Screening crystals of space group P-4m2 that contain tellurium for a target lattice parameter a

Among 9 crystals of space group P-4m2 that contain tellurium, we look for one with a lattice parameter a of 4.74 Å, within 0.02 Å. The lattice parameter a is calculated with PBEsol in GPAW for one candidate after another. For every candidate the mean atomic mass is known beforehand, and we list it below.

```
candidate   mean atomic mass (u)
In3AuP2Te2                   107
Mg2TeS                        52
Zn4TeSeS2                     67
LiIn3P2Te2                    84
Zn2TeSe                       84
NaLiHgTe2                     97
CdPbTe2                      144
ZnCdTeSe                      96
KIn3P2Te2                     88
```

For crystals of space group P-4m2 that contain tellurium, earlier results suggest that mean atomic mass and lattice parameter a mostly rise together. A candidate with a higher mean atomic mass is therefore likely to have a larger lattice parameter a, and we choose accordingly. Starting with Mg2TeS, we obtain 4.29 Å. The result is below the target. We therefore try NaLiHgTe2, with a higher mean atomic mass of 97 u, and obtain 4.73 Å. The search is finished, since this crystal comes close enough to 4.74 Å. It took two runs.